The task is to find, among 8 crystals of the NiAs type, a crystal with a net spin moment per atom of 1.104 μB within 0.040 μB. We calculate one candidate after another with PBEsol, using FLEUR. The calculations use crystal structures that we relax beforehand with PBE. Earlier calculations give the density of states near the Fermi level of each candidate, as listed below.

```
candidate,DOS within 0.2 eV of the Fermi level (states/eV per atom)
MnSb,0.625
FeSi,0.790
MnBi,0.495
VSe,0.854
CrAs,0.616
ErS,7.734
MnP,0.830
FeAs,0.973
```

To choose the next candidate, I rely on earlier results for crystals of the NiAs type: those with a higher density of states near the Fermi level mostly have a smaller net spin moment per atom. Our first calculation treats CrAs and gives a net spin moment per atom of 1.217 μB. To bring the result down, we look for a crystal with a higher density of states near the Fermi level. FeAs, at 0.973 states/eV per atom, gives 0.517 μB. Since the last value is too low, the next candidate is MnSb, with a lower density of states near the Fermi level of 0.625 states/eV per atom. We obtain 1.566 μB. This is above the target, so we pick a crystal with a higher density of states near the Fermi level next: VSe, with a density of states near the Fermi level of 0.854 states/eV per atom. It gives 1.106 μB. That is close enough to 1.104 μB, and the search ends with this crystal.